Among 13 crystals of three elements, a crystal with a maximum zone-centre phonon frequency without LO shift of 627 cm⁻¹, within 20 cm⁻¹, is sought. Each maximum zone-centre phonon frequency without LO shift comes from a vdW-DF2 calculation in SIESTA 5.4.2, done one candidate after another. Each candidate's mean nearest-neighbour distance, known from earlier calculations, is given in the following table.

```
candidate  structure  mean nearest-neighbour distance (Å)
SrClF         P4/nmm                               2.7549
SrWS4         I4_1/a                               2.3938
TaWN2           Pmm2                               2.2599
CaClF         P4/nmm                               2.6142
Ti2GeO6           C2                               1.8190
B2PN           P-6m2                               1.7224
K5NaS3         P-62m                               3.0075
ZnSnO2          P4mm                               2.1351
BaClF         P4/nmm                               2.9032
ScAlO3           R3m                               1.9588
TiPbCl6           R3                               2.4707
LiY6In         P-6m2                               3.4445
Li4BrCl3        Cmmm                               2.6379
```

Among crystals of three elements, a larger mean nearest-neighbour distance has mostly gone with a lower maximum zone-centre phonon frequency without LO shift in earlier results. The search uses this as a guide. First, BaClF is calculated, giving 283 cm⁻¹. Too low. Next comes TaWN2, whose mean nearest-neighbour distance is smaller at 2.2599 Å, and it gives 558 cm⁻¹. Using a straight line through the last two results, the target mean nearest-neighbour distance is about 2.0985 Å. Among the remaining candidates ZnSnO2 is closest, at 2.1351 Å, and yields 472 cm⁻¹. ZnSnO2 moved the result away from the target. Mean nearest-neighbour distance is evidently not the only factor, and the search continues. Since the result is too low, Ti2GeO6 is chosen for its smaller mean nearest-neighbour distance (1.8190 Å). It gives 887 cm⁻¹. A straight line through the last two results puts the target at a mean nearest-neighbour distance of about 2.0170 Å. Of those left, ScAlO3 comes nearest (1.9588 Å), and it gives 632 cm⁻¹. Here the result falls within the tolerance, identifying this crystal as the one looked for.